Here the mean nearest-neighbour distance of HfSiC2 (P3m1) should come out at 1.9395 Å, within 0.0007 Å. The unknown is the strain along [0001] under uniaxial stress. We search for it with r2SCAN runs in VASP 6.6.1. Bear in mind that the runs are limited to -2, -1, 0, +1 and +2 %.

A first calculation at +1 % gives 1.9500 Å. So far the value is too high. Since stretching a crystal usually moves its atoms apart, the search moves to -1 %. The result is 1.9427 Å. Fit a straight line to the last two points. It meets the target at about -1.9 %. So the next run is at -2 %, the nearest setting, and gives 1.9397 Å. This meets the target of 1.9395 Å. We stop here.